## Finding the biaxial strain in the (11-20) plane that gives HfSi2N4 (R3m) the wanted minimum direct gap

I searched for the biaxial strain in the (11-20) plane that gave HfSi2N4 (R3m) a minimum direct gap of 1.39 eV within 0.01 eV, calculating each setting with GFN1-xTB in tblite. I was limited to runs at -3, -2, -1 and 0 %, so no intermediate settings were tried.

Starting at 0 %, I got 1.41 eV. The result from the first run, made at an end setting, was too high. Because no setting existed past that end, the search could only continue in one direction, and −2 % gave 1.35 eV. A linear estimate from the previous two points gave about −0.7 %. I ran the nearest available setting, −1 %, which gave 1.39 eV. The result was within the tolerance, which ended the search after three runs.

Here are all the runs described above, in the order I ran them:

```
strain (%)  minimum direct gap (eV)
0                              1.41
−2                             1.35
−1                             1.39
```